For CaSnSe2 (R-3m), the biaxial strain in the (11-20) plane that gives a volume per atom of 28.49 Å³, within 0.04 Å³, is sought with SevenNet-l3i5 calculations in SevenNet. The search is limited to runs at 0, +0.75, +1.5 and +2.25 %.

Run one: 0 %, with 28.00 Å³. It is known that stretching a crystal usually gives it more volume. With the current value too low, the next setting is +1.5 %, giving 28.48 Å³. That is close enough to 28.49 Å³, within tolerance, so no further run is made.